Which of the 8 crystals of space group I4/mmm has a minimum direct gap of 1.46 eV, within 0.06 eV? We calculate the minimum direct gap of one candidate after another with r2SCAN+D3(BJ) in VASP 6.6.1.

We begin from the volumes per atom obtained in earlier calculations, shown for each candidate in the table that follows.

```
candidate,volume per atom (Å³)
Ca4As2O,22.343
Na2La2AsCl5,31.345
Ca4CI4,29.163
Ca4P2O,21.383
Ca4Bi2O,26.030
SnF4,12.772
Na2La2BiCl5,34.388
Mg2ZnN2,11.646
```

Since earlier results for crystals of space group I4/mmm show that a larger volume per atom mostly comes with a smaller minimum direct gap, we choose the next candidate with this in mind.

The search starts with Na2La2BiCl5, for which the result is 0.30 eV. The result is too low, so we pick Ca4Bi2O, which has a smaller volume per atom of 26.030 Å³. Its calculation gives 1.47 eV. This is the crystal we were looking for, so the search ends here after two runs.